### Tuning the band gap of CdH6C2 (P2_1/c) through the pressure

The question was what pressure brings the band gap of CdH6C2 (P2_1/c) to 4.936 eV, give or take 0.005 eV. I searched for the answer with HSE06+D3 in VASP. Any run I do has to be at one of 0, 0.5, 1 and 2 GPa, as no other settings are possible.

At 0 GPa, the first result was 4.859 eV. The value from my first run was too low, and that run had used the last setting available in that direction. That left one side only, so I tried 0.5 GPa and got 4.894 eV. Following a straight line through the last two results, I expected the target near 1.10 GPa. So I tried 1 GPa, the nearest setting, and got 4.923 eV. That moved toward the target, though not enough. I continued to 2 GPa and got 4.950 eV. I could not find a setting within the tolerance. The target, 4.936 eV, lies between what I got for 1 GPa and for 2 GPa, which are next to each other in the list. 1 GPa is closer, with 4.923 eV, and linear interpolation suggests the target would be reached near 1.48 GPa.

Listed in the order I made them, these are all the runs mentioned above.

| pressure (GPa) | band gap (eV) |
|---|---|
| 0 | 4.859 |
| 0.5 | 4.894 |
| 1 | 4.923 |
| 2 | 4.950 |